The Fermi velocity of Si (Pm-3m) is to be brought to 13.231 ×10⁵ m/s, within 0.010 ×10⁵ m/s, by choosing the biaxial strain in the (001) plane. PBEsol calculations in GPAW are used. Calculations are available only at 0, +0.75, +1.5 and +2.25 %.

The search starts at +2.25 %. This gives 13.023 ×10⁵ m/s.
A result that is too low at an extreme setting leaves settings on one side only. The search therefore continued with +0.75 %. This run gave 13.227 ×10⁵ m/s.
This is close enough to the target. The search took two runs in all.